For SrO (rock salt), I want the share of Sr replaced by Ca that puts the density at 5.00 g/cm³, within 0.08 g/cm³. The runs use rigid-ion Morse in LAMMPS 22 Jul 2025. I could only run the calculations at 0, 25, 50, 75 and 100 %.

I start at 100 %, which gives 3.42 g/cm³.
The first run uses the setting at one end of the range and gives a value that is too low. Only settings on one side remain, so 50 % comes next. It gives 4.32 g/cm³.
Still short of the target, though on the right track, I continue to 0 % and obtain 5.05 g/cm³.
This falls within the tolerance, so I ended the search.